Calculations with PBEsol in VASP were made, one candidate at a time, to find which of 11 crystals with the spinel structure had an elastic constant C44 of 47 GPa within 3 GPa. For each candidate the mean nearest-neighbour distance was known from earlier calculations, as listed in the following table.

```
candidate	mean nearest-neighbour distance (Å)
CaAl2S4	2.4755
Lu2CdS4	2.5629
Mg2SnO4	2.0056
Zn2SnO4	2.0178
Y2ZnS4	2.4672
HfZn2O4	2.0026
Li2MoO4	1.8752
MgGa2O4	1.9809
Sc2ZnO4	2.0427
Rb2MoO4	2.0832
Mg2SiO4	1.7847
```

Previous results for crystals with the spinel structure indicated that the elastic constant C44 mostly fell as the mean nearest-neighbour distance rose, those with a larger mean nearest-neighbour distance having a lower elastic constant C44. The search followed this.

The calculation for Lu2CdS4, taken first, gave 32 GPa. Since the value fell short of the target, Y2ZnS4, with its smaller mean nearest-neighbour distance of 2.4672 Å, was taken next, giving 34 GPa. From the last two results, a linear estimate placed the target near a mean nearest-neighbour distance of 1.8452 Å. The candidate closest to this, Li2MoO4 with 1.8752 Å, gave 49 GPa. This crystal met the target within the tolerance, so the search ended here.